Biaxial strain in the (001) plane required for a target in-plane stress in MgZnO2 (P-4m2)

For MgZnO2 (P-4m2), the biaxial strain in the (001) plane giving an in-plane stress of -2.1 GPa, within 0.2 GPa, was sought. The runs used PBE in VASP 6.6.1. Runs were available for -2, -1, +1 and +2 %, and only for these.

The first run, at +2 %, gave 1.8 GPa. It is known that more stretching needs more tensile stress. With the value too high, -1 % was chosen next and gave -1.1 GPa. A straight line through the last two runs reached the target at about -2.0 %. The nearest available setting was -2 %, which gave -2.2 GPa. The result lay within the tolerance of the target, so no further runs were made.